# Finding a crystal with a given longitudinal speed of sound among crystals of space group Cmm2

Among 14 crystals of space group Cmm2, we looked for a crystal whose longitudinal speed of sound came to 5.9 km/s, to within 0.1 km/s, running r2SCAN in the unnamed code for one candidate at a time.

From earlier calculations we already had the volume per atom of each candidate, listed below.

| candidate | volume per atom (Å³) |
|---|---|
| TaWMo2 | 16.21 |
| Mg2Bi3SbO12 | 12.33 |
| BeCd3Se2S2 | 23.75 |
| Zn2Cd3Hg3Se8 | 27.43 |
| Mg3Zn2Hg3Se8 | 26.50 |
| FeCu3Se2S2 | 19.98 |
| GaIn3Sb2P2 | 28.67 |
| BaZrAg2Te4 | 35.23 |
| Ga2In2AsP3 | 23.52 |
| TaNbW2 | 16.82 |
| TiTaW2 | 16.55 |
| Ga2In2SbP3 | 24.98 |
| Mg2Sb3AsO12 | 10.74 |
| Mg2TaSb3O12 | 11.29 |

For crystals of space group Cmm2, earlier results suggested that when the volume per atom was larger, the longitudinal speed of sound was mostly lower. That steered the choice.

1. We picked TaNbW2 to start with, and it came out at 4.8 km/s.
2. It was too low, so we went for a crystal with a smaller volume per atom. That was Mg2TaSb3O12, at 11.29 Å³, and it came out at 7.1 km/s.
3. Going by a straight line through the two latest results, we wanted a volume per atom near 14.18 Å³. That pointed to Mg2Bi3SbO12, with 12.33 Å³, which gave 5.9 km/s.

So this was the crystal we had been looking for.